**Finding the pressure at which AlCo (CsCl type) reaches a target change in volume per atom**

At which pressure does the change in volume per atom of AlCo (CsCl type) reach −2.72 %, within 0.20 %? We answer this with PBEsol calculations in Quantum ESPRESSO. We can only run the calculation at 3, 6, 9 and 12 GPa. No other settings are available.

The first run, at 3 GPa, gives −1.45 %. We started at an extreme setting. The value there is too high. This leaves settings on one side only. Next comes 9 GPa, with a result of −4.11 %. We draw a straight line through the last two results. It meets the target near 5.9 GPa. We run at 6 GPa, the closest setting, and get −2.80 %. It is within the tolerance. So three runs were enough to reach the target.